For CaZn2As2 (P-3m1), we looked for the biaxial strain in the (0001) plane at which the c-axis lattice thermal conductivity at 300 K was 3.10 W/(m K), give or take 0.05 W/(m K). We ran PBEsol in VASP at one setting after another. We restricted ourselves to -3, -2, -1 and 0 %, because no calculations could be carried out at any other setting.

The first run, at 0 %, gave 2.94 W/(m K). We had started at one end of the range, and the result there was already too low. Because no setting lay further out on that side, the search could only continue in the other direction. The next run used -1 % and returned 3.20 W/(m K). The results for -1 % and 0 % lay on either side of the target of 3.10 W/(m K), but each was outside the tolerance. Because -1 % and 0 % were adjacent settings, the search stopped here. The nearest result came from -1 %, at 3.20 W/(m K). Interpolating linearly, we found that the target would be met at about -0.6 %.